Among 15 crystals of three elements, the workflow seeks one with an elastic constant C44 within 3 GPa of 21 GPa, calculating the elastic constant C44 with PBE+D3(BJ) in CP2K 2026.2 for one candidate at a time. The table lists the volume per atom for each candidate, taken from earlier calculations.

<table>
<tr><th>candidate</th><th>structure</th><th>volume per atom (Å³)</th></tr>
<tr><td>Ga4As3P</td><td>P-43m</td><td>22.4</td></tr>
<tr><td>ZnSnN2</td><td>R3m</td><td>13.9</td></tr>
<tr><td>GaIn2N3</td><td>I-4m2</td><td>14.4</td></tr>
<tr><td>Al2SeS</td><td>R3m</td><td>22.8</td></tr>
<tr><td>CdSnAs2</td><td>I-42d</td><td>28.6</td></tr>
<tr><td>BaSnO3</td><td>cubic perovskite</td><td>14.7</td></tr>
<tr><td>AlInS3</td><td>P6_3/mmc</td><td>20.5</td></tr>
<tr><td>AlInSe3</td><td>P6_3/mmc</td><td>24.3</td></tr>
<tr><td>ZnGeN2</td><td>R3m</td><td>11.8</td></tr>
<tr><td>CdHgS2</td><td>P-4m2</td><td>25.7</td></tr>
<tr><td>GaIn2Sb3</td><td>P3m1</td><td>33.4</td></tr>
<tr><td>CsRbI2</td><td>P4/mmm</td><td>45.6</td></tr>
<tr><td>CaAgAs</td><td>P6_3/mmc</td><td>21.7</td></tr>
<tr><td>Al3As2P</td><td>P3m1</td><td>21.9</td></tr>
<tr><td>Al2PN</td><td>P-4m2</td><td>14.7</td></tr>
</table>

In earlier results on crystals of three elements, volumes per atom and elastic constants C44 mostly move in opposite directions, a larger volume per atom going with a lower elastic constant C44. The search relies on this.

The search starts with CaAgAs, whose elastic constant C44 comes out as 30 GPa. Since the value is too high, the next candidate is AlInSe3, whose volume per atom is larger (24.3 Å³). Result: 32 GPa. For AlInSe3, the result moved the wrong way despite its volume per atom, so the rule of thumb is not exact. The search goes on. Since the value is too high, the next candidate is CdSnAs2, whose volume per atom is larger (28.6 Å³). Result: 31 GPa. To lower the result, GaIn2Sb3 is tried, with a larger volume per atom of 33.4 Å³. It gives 20 GPa. The search stops here, since this crystal matches 21 GPa.